In this protocol the minimum direct gap of 14 crystals of space group P3m1 is calculated one crystal after the other with PBE in VASP until one of them reaches 0.673 eV within 0.100 eV.

The starting point is the volume per atom of the candidates, taken from earlier calculations and given in the following table.

```
candidate    volume per atom (Å³)
Ti3Pt3SiGe2                17.619
La5YO9                     16.137
Pb4Te3Se                   42.348
Ga3AlAs4                   23.695
SrLiLaZr3O9                14.516
BaLiLaHf3O9                14.254
MgPbTeSe                   37.598
MgZn2S3                    21.166
ZnSnSeS                    28.644
Zn8Te3Se4S                 25.348
La3LuO6                    15.643
MgCdTeS                    29.806
ZrSi2C3                    12.419
Al7GaN8                    10.772
```

Earlier results for crystals of space group P3m1 show that those with a larger volume per atom mostly have a smaller minimum direct gap, and this guides the choice of the next candidate. For MgZn2S3, with which the search opens, the result is 2.231 eV. This is too high, so the next candidate should have a larger volume per atom. We choose MgCdTeS, whose volume per atom is 29.806 Å³, and obtain 0.649 eV. With this value inside the tolerance, the crystal sought has been found, and the search ends after two runs.